# Searching among crystals that contain oxygen for a target effective electron mass

Among 13 crystals that contain oxygen, one is sought with an effective electron mass of 0.55 mₑ, within 0.01 mₑ. Since each effective electron mass must be calculated with PBE+D3 in Quantum ESPRESSO, the candidates are taken one by one. Structural relaxation was carried out beforehand, with PBE.

The table below lists the band gap of every candidate, taken from earlier calculations.

| candidate | band gap (eV) |
|---|---|
| Si2CO6 (C2) | 6.14 |
| SnCO4 (I-4) | 2.64 |
| Ge2N2O (Cmc2_1) | 2.47 |
| CsSbH2O4 (P2_1) | 2.79 |
| KBiO2 (R-3m) | 0.95 |
| LiSiNO (Pca2_1) | 5.32 |
| SiGeO4 (P2_1) | 4.04 |
| SiO2 (C222_1) | 5.56 |
| Cs3ClO (P6_3/mmc) | 1.78 |
| ZnAgP2HO7 (P-1) | 2.63 |
| Cs3IO (P6_3/mmc) | 1.55 |
| Na7AgB4O10 (P1) | 2.69 |
| Cs6IClO2 (P-6m2) | 1.66 |

Earlier results for crystals that contain oxygen show that those with a larger band gap mostly have a larger effective electron mass. This guides the choice of the next candidate.

The search opens with Ge2N2O. Its effective electron mass is 0.31 mₑ. Since the value lies below the target, SiO2 follows, with its larger band gap of 5.56 eV. It yields 0.56 mₑ. This agrees with the target of 0.55 mₑ within the tolerance, which identifies the crystal sought after two runs.